Screening crystals that contain magnesium by effective hole mass

We look for an effective hole mass of 1.34 mₑ, within 0.07 mₑ, among 11 crystals that contain magnesium. One crystal is calculated at a time. The method is RPBE, and the program is SIESTA. Before these calculations, all structures had been relaxed with PBE. For reference, the table gives the band gap of all candidates. The numbers are from earlier calculations.

```
candidate    structure  band gap (eV)
MgSiO3             R3c            5.0
Mg2Cd2HgSe5       P3m1            0.6
Mg2Zn2HgTe5        R3m            0.9
Mg5CdO6           P2/m            2.8
Mg5HgO6           P2/m            1.6
MgZn4Te5           R3m            1.5
MgZn6O7             Cm            1.2
Mg2ZnCdS4         P3m1            2.2
Mg2GeSnO6           R3            3.0
Mg5ZnO6           P2/m            3.6
Mg2ZnHgTe4         R3m            0.9
```

Among crystals that contain magnesium, a larger band gap usually goes with a larger effective hole mass. The search uses this to pick the next candidate. The first crystal tried is MgSiO3, with an effective hole mass of 1.89 mₑ. The last result is too high. A smaller band gap should help, so Mg5ZnO6 (3.6 eV) is calculated. It gives 1.29 mₑ. This crystal reaches 1.34 mₑ within the tolerance. The search stops here.